For GaIn3Cd2O8 (R-3m), the goal is a minimum direct gap of 1.009 eV, with a tolerance of 0.010 eV. The setting to vary is the biaxial strain in the (0001) plane, and each run is a PBE calculation in Quantum ESPRESSO 7.5. The available runs cover -1.6, -0.8, 0, +0.8 and +1.6 % and nothing in between.

We start at 0 % and obtain 0.982 eV.

The result lies below the target, and one run cannot tell whether to raise or lower the setting. A second run at −0.8 % probes this and gives 1.030 eV.

Between −0.8 % and 0 %, neighbours among the available settings, the results bracket the target of 1.009 eV without either landing inside the tolerance. −0.8 % comes closest, at 1.030 eV. Linear interpolation places the target at about −0.45 %.